Searching among crystals that contain gallium for a given refractive index

The task is to find, among 8 crystals that contain gallium, one whose refractive index is 2.884 within 0.030. Candidates are calculated one by one with r2SCAN, using the unnamed plane-wave code. Earlier calculations give the minimum direct gap of each candidate, as listed in the following table.

| candidate | minimum direct gap (eV) |
|---|---|
| Ga2S3 (Cc) | 2.33 |
| GaCuO2 (P6_3/mmc) | 2.19 |
| Al2GaB3N6 (P3m1) | 4.22 |
| GaP (R-3m) | 1.58 |
| ZnGa2SiN4 (I-42m) | 3.01 |
| NbGaF6 (R-3) | 3.59 |
| YSc3GaN5 (R3m) | 1.61 |
| Al3Ga2AsP4 (R3m) | 2.06 |

In the search that follows, one guide is the trend seen earlier for crystals that contain gallium: where the minimum direct gap is larger, the refractive index is mostly lower.

1. The first candidate is GaCuO2, whose refractive index comes out at 2.339.
2. Being too low, the value points to a smaller minimum direct gap. Accordingly, GaP (1.58 eV) is calculated next, giving 3.313.
3. Drawing a straight line through the last two points, one expects the target at a minimum direct gap of roughly 1.85 eV. The nearest remaining crystal is Al3Ga2AsP4, with 2.06 eV, which yields 2.889.

Since this falls within the tolerance, the search is complete and this crystal is the answer.